Using TPSS in Quantum ESPRESSO, the pressure was adjusted from run to run to bring the effective electron mass of Cs2TiCl6 (Fm-3m) to 2.5 mₑ, within 0.1 mₑ. Geometry relaxation was done separately with r2SCAN, and the resulting structures were used as they stood. The available settings are limited to 0, 2, 4 and 6 GPa.

Run 1 is at 0 GPa and gives 3.1 mₑ. The first run used a setting at one end of the available range, and its value was too high. Only settings on one side therefore remain, and the next is 4 GPa, which gives 2.2 mₑ. The last two runs, joined by a straight line, point to about 2.7 GPa. Taking the nearest available setting, 2 GPa, gives 2.5 mₑ. The result falls within the tolerance, which completes the search.